We determine, through calculations with r2SCAN in the unnamed plane-wave code, the share of O replaced by N at which the gap between filled and empty levels of TiO2 (C2/m) equals 0.84 eV within 0.10 eV. Because the runs could be performed only at 0, 3.12, 6.25 and 12.5 %, the search for the wanted value is restricted to these settings.

Starting at 6.25 %, the calculation returns 1.19 eV. The result lies above the target, and with only one run the direction is unknown, so a second run follows at 0 %, giving 3.20 eV. The last step went the wrong way, so the next run is at 12.5 %, on the other side. It gives 0.81 eV. The result falls within the tolerance, which ends the search after three runs. An interpolation between the runs places an exact value of 0.84 eV at roughly 12.01 %.